## Finding the pressure at which GaSe (R3m) reaches a wanted band gap

Using VASP with DD-r2SCANH, we search for the pressure at which the band gap of GaSe (R3m) equals 1.81 eV, allowing 0.04 eV. We used structures previously relaxed at the HSE06+D3 level. Runs can be performed at 0, 1.5, 3 and 4.5 GPa, but not at any intermediate setting.

A first run at 0 GPa gives 2.11 eV. A value that is too high at an end setting leaves only one direction open. Moving that way, we try 1.5 GPa next and find 1.92 eV. A linear estimate from the last two results points to about 2.4 GPa, so we run at 3 GPa and obtain 1.73 eV. We close the search with 3 GPa as the best setting, at 1.73 eV, though it is outside the tolerance. The target of 1.81 eV lies between the results for the neighbours 1.5 GPa and 3 GPa, and a straight line between them meets it at about 2.4 GPa.